**How the biaxial strain in the (11-20) plane sets the in-plane stress of BaTiO3 (R3m)**

Our aim is an in-plane stress of −1.963 GPa for BaTiO3 (R3m), within 0.300 GPa, by choosing the biaxial strain in the (11-20) plane. We find the right setting through BEEF-vdW calculations done with VASP 6.6.1. The settings open to us are limited to -1.6, -0.8, +0.8 and +1.6 %, so only these can be considered.

We begin at +0.8 %, which gives 1.547 GPa. We know that more stretching needs more tensile stress. With the current value too high, this points to −0.8 % as the next setting, and the run there gives −1.759 GPa. With this, the target of −1.963 GPa is met within the tolerance, and we stop.